Picking out one of the crystals that contain titanium by its density

Here 10 crystals that contain titanium are screened for a density of 6.9 g/cm³, with a tolerance of 0.2 g/cm³, by calculating one candidate after the other with SevenNet-l3i5 in SevenNet 0.13.0. The mean atomic mass, known beforehand for all candidates, is given in the table below.

```
candidate   structure  mean atomic mass (u)
TiS         NiAs type                    40
TiAl            P-3m1                    37
TiTa3Al2C2       P3m1                    84
TiTaO4         I4_1md                    49
SrZrTi2O6      P4/mmm                    37
TiWO5            Amm2                    45
Mg4TiSiO8        P3m1                    22
ZrTiMn2O6          R3                    34
Zr2Ti3N5         C2/m                    40
Ti4Co5Pt       P4/mmm                    68
```

Among crystals that contain titanium, earlier results indicate that a higher mean atomic mass usually goes with a higher density. That trend is used to guide the search. The search begins with Ti4Co5Pt, for which the density is 8.6 g/cm³. The result is too high, so a crystal whose mean atomic mass is lower comes next. That is TiWO5 (45 u), which gives 5.5 g/cm³. Drawing a straight line through the two most recent results suggests a mean atomic mass near 55 u, so the next candidate is TiTaO4, with 49 u, which yields 7.0 g/cm³. That matches the target of 6.9 g/cm³, and the search ends after three runs.